To find where the lattice parameter a of AlH3 (R-3c) comes to 4.02 Å, within 0.02 Å, we vary the pressure and calculate each setting with PBEsol in VASP. Only the settings 0, 5, 10, 15 and 20 GPa are available for calculation.

A first calculation at 0 GPa yields 4.33 Å. So far the result is too high, and physics points the way: pressure usually shortens the lattice parameters. The search therefore tries 5 GPa and obtains 4.16 Å. A linear estimate from the last two results points to about 9.1 GPa. We run the closest setting, 10 GPa, and get 4.05 Å. The direction is right, the distance not yet. At 15 GPa, the value is 3.97 Å. The search ends without a match. Settings 10 GPa and 15 GPa sit next to each other and their results enclose the target of 4.02 Å, but each falls outside the tolerance. The best available is 10 GPa, giving 4.05 Å. Interpolating linearly between the two puts the target at roughly 11.9 GPa.